**Cd2TeSe (P-4m2): density controlled by biaxial strain in the (001) plane**

The density of Cd2TeSe (P-4m2) is to be brought to 5.653 g/cm³, within 0.009 g/cm³, by varying the biaxial strain in the (001) plane. Each run is a Stillinger-Weber calculation in LAMMPS. The accessible settings are limited to 0, +1, +2 and +3 %.

At 0 % the first run gives 5.828 g/cm³. +1 % is chosen next, because the value is too high and stretching a crystal usually lowers its density. It gives 5.768 g/cm³. A linear estimate from the last two runs gives about +2.9 %. The next run uses the nearest setting, +3 %, and gives 5.654 g/cm³. The target 5.653 g/cm³ is met within the tolerance, and the search ends.